## Which of the crystals that contain boron has the wanted band gap

Which of 8 crystals that contain boron has a band gap of 1.927 eV, within 0.090 eV? We calculate the band gap for one candidate at a time with PBEsol0 in the unnamed plane-wave code. All structures had been relaxed beforehand with r2SCAN.

The mean atomic mass needs no new calculation. Its values for all candidates are:

```
candidate     structure  mean atomic mass (u)
ScGaBN3            P3m1                 27.92
AlGaBN3            P3m1                 24.92
Al2Ga3In2BP8         Pm                 46.96
GaInBN3            P3m1                 39.56
AlInB2P4           Amm2                 35.91
YGaBN3             P3m1                 35.24
Al2GaIn2B3P8         Pm                 39.60
AlGaInBP4            Pm                 43.28
```

Earlier results for crystals that contain boron suggest a rule. Those with a higher mean atomic mass mostly show a smaller band gap, and this steers the choice.

1. Starting with GaInBN3, we get 2.678 eV.
2. This is too high, so the next candidate has a higher mean atomic mass: AlGaInBP4, with 43.28 u. It gives 1.978 eV.

This is the crystal the search was looking for.